Which of 11 crystals of four elements has a minimum direct gap of 1.6 eV, within 0.2 eV? We calculate the minimum direct gap one candidate at a time with QSGW in VASP. Before these calculations, HSE06 relaxes all crystal structures.

We already know the mean atomic mass of all candidates, as the following table shows.

| candidate | mean atomic mass (u) |
|---|---|
| CaZrAl2O6 (R32) | 28.13 |
| Ba2TiSnO6 (Fm-3m) | 53.72 |
| Ba2BiSbO6 (R-3) | 70.14 |
| BaZrAl2O6 (R32) | 37.85 |
| KMg4As2P (P4/mmm) | 39.64 |
| BaHfAl2O6 (R32) | 46.58 |
| ZrAl2PbO6 (R32) | 44.84 |
| GaInAsP (Pmm2) | 72.61 |
| BaTiAl2O6 (R32) | 33.52 |
| Ba2HfTiO6 (P4/mmm) | 59.70 |
| SrZrAl2O6 (R32) | 32.88 |

The search relies on earlier results for crystals of four elements, in which a higher mean atomic mass mostly comes with a smaller minimum direct gap.

The first candidate is BaTiAl2O6, and its minimum direct gap comes out at 4.3 eV.

The last value lies above the target, so the next candidate needs a higher mean atomic mass. We choose Ba2TiSnO6 (53.72 u), which gives 5.8 eV.

The result for Ba2TiSnO6 moves away from the target, against the rule of thumb, so mean atomic mass does not decide everything. We continue the search. We are above the target and move to a higher mean atomic mass: GaInAsP, at 72.61 u, yields 1.5 eV.

With this result the crystal matches 1.6 eV, and the search stops after three runs.